Problem: at which strain along [001] under uniaxial stress does the volume per atom of ZnSe (zinc blende) reach 23.41 Å³, within 0.01 Å³? We answer this with rev-vdW-DF2 calculations in CP2K 2026.2. Calculations are available only at the following settings: -2.4, -1.6, -0.8 and 0 %.

We begin at 0 % and obtain 23.53 Å³. The value so far is too high. Because stretching a crystal usually gives it more volume, the next setting should lie on the side this indicates, so we try -0.8 %. It gives 23.48 Å³. Fitting a straight line to the last two results puts the target at roughly -1.92 %. Running at -1.6 %, the nearest setting, gives 23.44 Å³. The linear estimate from the last two runs is about -2.20 %. Taking the nearest setting, -2.4 %, we find 23.39 Å³. Both neighbours, -2.4 % and -1.6 %, miss the target of 23.41 Å³, although it lies between their results. The nearer is -2.4 %, with 23.39 Å³. By linear interpolation, the target would be met at about -2.08 %.